Calculations with PBEsol in SIESTA 5.4.2 were used to find at which pressure the minimum direct gap of Ba2ZrSnO6 (Fm-3m) came to 4.43 eV, within 0.03 eV. Only 0, 2, 4, 6 and 8 GPa were available as settings for the runs.

The search began at 0 GPa, which gave 4.01 eV. Starting from an extreme setting gave a value that was too low. With every remaining setting on one side, 4 GPa was tried next, and the result was 4.29 eV.

The straight line through the two latest points met the target at about 6.0 GPa. At 6 GPa, the nearest available setting, the result was 4.43 eV. This met the target within the tolerance. In all, three runs were made.

All runs described above are listed below in the order in which they were carried out.

| pressure (GPa) | minimum direct gap (eV) |
|---|---|
| 0 | 4.01 |
| 4 | 4.29 |
| 6 | 4.43 |